## Screening crystals of four elements by mean nearest-neighbour distance

Goal: among 12 crystals of four elements, find one with a mean nearest-neighbour distance of 2.8326 Å, within 0.0300 Å. Mean nearest-neighbour distance is calculated one candidate at a time with MS2 in VASP. The table lists the known mean atomic mass of each candidate.

\begin{tabular}{lrr}
\hline
candidate & structure & mean atomic mass (u) \\
\hline
TiMo2Si2C5 & R3m & 36 \\
LaYMgO4 & I4mm & 45 \\
Li2TaVO6 & P4/m & 34 \\
Sc3AlInN5 & Cm & 35 \\
Sr2TiPbO6 & Amm2 & 53 \\
Mg3CdTe2Se2 & Pmmm & 75 \\
Al2In2PN3 & Pmm2 & 45 \\
Ba2ZrPbO6 & I4/m & 67 \\
Hf2SiSnO8 & P2 & 53 \\
Ba2MnWO6 & Fm-3m & 61 \\
Mg4HfTiSe8 & P222\_1 & 68 \\
Zr2HfSiO8 & C2/m & 43 \\
\hline
\end{tabular}

Earlier results on crystals of four elements show a trend: where mean atomic mass is higher, mean nearest-neighbour distance is mostly larger. Candidates are chosen with this in mind.

First candidate: Sr2TiPbO6. Mean nearest-neighbour distance: 2.0910 Å. This lies below the target. A crystal with a higher mean atomic mass is tried next: Mg3CdTe2Se2, at 75 u. The result is 2.8455 Å. Target met. This crystal ends the search after two runs.